Screening crystals that contain ruthenium for a chosen net spin moment per atom

Our goal is to find, among 11 crystals that contain ruthenium, a crystal with a net spin moment per atom of 0.187 μB, to within 0.030 μB. The net spin moment per atom is calculated with RPBE in SIESTA 5.4.2, one candidate at a time. The geometry of each crystal comes from an earlier relaxation with PBEsol.

Here is the density of states near the Fermi level for each candidate, known from earlier calculations:

```
candidate,DOS within 0.2 eV of the Fermi level (states/eV per atom)
Nb2FeRu (P4/mmm),0.805
CoNiRu (P2_1/m),1.404
RuSnPb2O6 (I4/m),0.440
Sr2RuSnO6 (Fm-3m),0.407
CoNiRu2 (P2/m),1.238
Sr2NbRuO6 (I4/m),0.320
Co2RhRu (R-3m),1.382
HfRuSn2O6 (P4/mmm),0.351
V2FeRu (P4/mmm),1.159
Fe2PdRu (Pmmm),1.062
Ta2FeRu (P4/mmm),0.648
```

Earlier results give a useful rule for crystals that contain ruthenium: where the density of states near the Fermi level is higher, the net spin moment per atom is mostly larger as well. We let this guide the choice. The first candidate is CoNiRu, which gives 0.556 μB. Too high. Nb2FeRu, whose density of states near the Fermi level is 0.805 states/eV per atom, is lower in density of states near the Fermi level and gives 0.372 μB. The result exceeds the target, so a lower density of states near the Fermi level is needed. RuSnPb2O6 has 0.440 states/eV per atom and gives 0.197 μB. This result is close enough to 0.187 μB, which makes it the crystal we were after.